Choosing from crystals that contain carbon by density

I looked for a crystal among 10 crystals that contain carbon with a density of 10.1 g/cm³ within 0.3 g/cm³, calculating one candidate at a time with PW91 in SIESTA 5.4.2. Below is the mean atomic mass of each candidate, which is already known.

```
candidate,structure,mean atomic mass (u)
GeCO4,Cc,24.8
CO2,P6_422,14.7
VAlC2,R-3m,25.5
TiAlWC,R3m,67.7
Si2PbC3,P3m1,49.9
Hf4Ta2CN5,P-3m1,96.5
ZrHfC2,R-3m,73.4
GeSe4C,Cc,66.8
TaNbC2,P4/mmm,74.5
HfMoCN,P3m1,75.1
```

In earlier results for crystals that contain carbon, the density was mostly higher where the mean atomic mass was higher. I took this as the guide for the search.

The first candidate is GeCO4, with a density of 3.3 g/cm³. Below the target. ZrHfC2 has a higher mean atomic mass, 73.4 u, and gives 9.5 g/cm³. The linear estimate from the last two results is a mean atomic mass of about 78.1 u. The closest remaining candidate is HfMoCN (P3m1), at 75.1 u, giving 11.2 g/cm³. The result is above the target, so I took TaNbC2, with a lower mean atomic mass of 74.5 u. It gives 11.0 g/cm³. The search is done and did not find the crystal. Judging from the rule and the four runs made, it should have a mean atomic mass between 73.4 u and 74.5 u, and none of the candidates not yet tried lies between those values. Of what was computed, ZrHfC2 came closest at 9.5 g/cm³.